Finding the biaxial strain in the (001) plane at which Ge4SN4O (Cm) has the wanted band gap

Using HSE06@PBE in GPAW, we search for the biaxial strain in the (001) plane that brings the band gap of Ge4SN4O (Cm) to 4.26 eV, accepting any result within 0.01 eV. We did not relax the structures with the same method. They had been relaxed with LDA before these calculations. The calculations can be done at -3, -2, -1 and 0 % and at no other settings.

A first run at 0 % yields 4.12 eV. The first run already used the setting at the end of the range, and its value came out too low. Only settings on one side remain, so the next run used -2 %, which gave 4.23 eV. A straight line through the last two runs reaches the target at about -2.5 %. The nearest setting available is -3 %, and it gives 4.26 eV. The run at -3 %, giving 4.26 eV, meets the target of 4.26 eV. It took three runs.